# Biaxial strain in the (001) plane and the mean nearest-neighbour distance of HfNbC2 (P4/mmm)

In this example, runs with PET-OMat-S in UPET are made at different settings of biaxial strain in the (001) plane until the mean nearest-neighbour distance of HfNbC2 (P4/mmm) lies within 0.0020 Å of 2.2461 Å. The setting can take only the values 0, +1.5, +3 and +4.5 %, and each run uses one of these.

We begin at 0 %, which yields 2.2818 Å.

An extreme setting was used first, and the value it produced is above the target. Because no setting lies further out, the search proceeds inward to +3 %, which gives 2.2562 Å.

A linear estimate gives about +4.2 %. The next run uses the nearest available setting, +4.5 %, and yields 2.2453 Å.

This is within the tolerance, so the search ends.